### Finding the pressure that gives Y (hcp) a chosen Poisson's ratio

The aim here is to find the pressure that gives Y (hcp) a Poisson's ratio of 0.2946, within 0.0020. All runs use PET-OMAD-S, in UPET 0.3.1. Values can be obtained at 0, 1, 2 and 4 GPa, but not in between.

The first run, at 0 GPa, gives 0.2517. Too low a result at the end of the range leaves only one direction open. The first run gave such a result. The next run therefore uses 1 GPa. It yields 0.2626. By a linear estimate from the last two runs, the target lies at about 3.9 GPa. The next run is at 4 GPa, the closest setting. It gives 0.2948. This lies close enough to the target of 0.2946. The search stops after three runs.